Using VASP 6.6.1 with PBEsol, the search determines the strain along [0001] under uniaxial stress at which the density of Nb4InC3 (P6_3/mmc) equals 8.141 g/cm³, within a tolerance of 0.007 g/cm³. Calculations are limited to a fixed set of settings, namely -1.6, -0.8, 0, +0.8 and +1.6 %.

At 0 %, the starting point, the result is 8.213 g/cm³. It is known that stretching a crystal usually lowers its density. With the value so far too high, the workflow continues on the side this indicates and calculates +0.8 %, which yields 8.176 g/cm³.

The linear estimate from the last two runs is about +1.56 %. Taking the nearest available setting, +1.6 %, the calculation gives 8.139 g/cm³. This meets the target within the allowed tolerance, and the search ends with three runs in total.